Reaching a target mean nearest-neighbour distance in PtSb2 (P-3m1) by varying the thickness of a film with (10-10) faces

Which thickness of a film with (10-10) faces gives PtSb2 (P-3m1) a mean nearest-neighbour distance of 2.655 Å, within 0.002 Å? We find out by calculation with PBE in the unnamed code. Runs are available only at 3.5, 6.9, 10.4 and 13.8 Å.

The starting point is 13.8 Å. There the value is 2.670 Å.

The first run used an extreme setting. Its value is too high. Only settings on one side remain. The next run uses 10.4 Å. It gives 2.654 Å. The target was 2.655 Å. This result lies within the tolerance, so we stop after two runs.